Among 12 crystals with the Heusler structure, we want one whose density of states near the Fermi level comes to 0.398 states/eV per atom, within 0.010 states/eV per atom. Calculations run one candidate at a time with LDA in Elk 10.4.9. Before these calculations, all structures were relaxed with r2SCAN.

The table below lists the mean atomic mass of each candidate, which is already known.

```
candidate  mean atomic mass (u)
LiPd2Si                   61.97
LiPd2Ge                   73.10
LiMg2Zn                   30.23
YTlAu2                   171.81
LiPd2Pb                  106.75
LiMg2Hg                   64.03
LiMg2Tl                   64.98
LiGa2Pd                   63.20
TiPd2Sn                   94.85
ScPd2Sn                   94.13
LiMg2Pd                   40.49
YInAu2                   149.42
```

Among crystals with the Heusler structure, a higher mean atomic mass has mostly gone with a higher density of states near the Fermi level in earlier results. We use that to guide the choice.

To start, we calculate LiPd2Si and get 0.423 states/eV per atom. The result is too high, so the next mean atomic mass should be lower. LiMg2Pd has 40.49 u. It gives 0.400 states/eV per atom. With that, the crystal we were after is found, after two runs.